The question is which of 10 crystals that contain gallium reaches a volume per atom of 26.49 Å³ within 0.50 Å³. Calculations with PET-OMat-S+D3(BJ) in UPET address one candidate at a time. Candidates and their known mean atomic mass:

| candidate | structure | mean atomic mass (u) |
|---|---|---|
| AlGa2BAs4 | Pm | 59.62 |
| AlGa2SbAs2 | P1 | 73.01 |
| GaIn3SeS3 | Pm | 73.67 |
| YGa5N6 | P-3m1 | 43.46 |
| TaGaC2 | P6_3mc | 68.67 |
| Ga3AlAs4 | I-42m | 66.98 |
| LiGaS2 | P-4m2 | 35.20 |
| AlGa4InSe3S3 | Cm | 62.82 |
| Al3Ga2InSb6 | C2 | 88.81 |
| GaIn2BP4 | Pm | 54.26 |

The choice relies on earlier results for crystals that contain gallium: where the mean atomic mass is higher, the volume per atom is mostly larger.

1. The first candidate is TaGaC2, with a volume per atom of 13.48 Å³.
2. Below target. Al3Ga2InSb6, whose mean atomic mass is higher at 88.81 u, gives 29.91 Å³.
3. Above target. GaIn3SeS3, whose mean atomic mass is lower at 73.67 u, gives 25.74 Å³.

Outcome: no match. Expected mean atomic mass: 73.67 u to 88.81 u, based on results to date and the rule guiding the search. Untried candidates in this interval: none. Closest: GaIn3SeS3, at 25.74 Å³. Total: three runs.